**Tuning the mean nearest-neighbour distance of GaTe (single layer) by biaxial strain in its plane**

To establish the biaxial strain in its plane that gives GaTe (single layer) a mean nearest-neighbour distance of 2.5643 Å, within 0.0008 Å, a series of r2SCAN calculations is run in VASP 6.6.1. Calculations are available only at -0.75, 0, +0.75 and +1.5 %.

At +0.75 %, the starting point, the calculation gives 2.5594 Å. Stretching a crystal usually moves its atoms apart, as is known. As the value so far is too low, the search continues with +1.5 %, which produces 2.5649 Å. This satisfies the tolerance. The search therefore ends, having required two runs in total.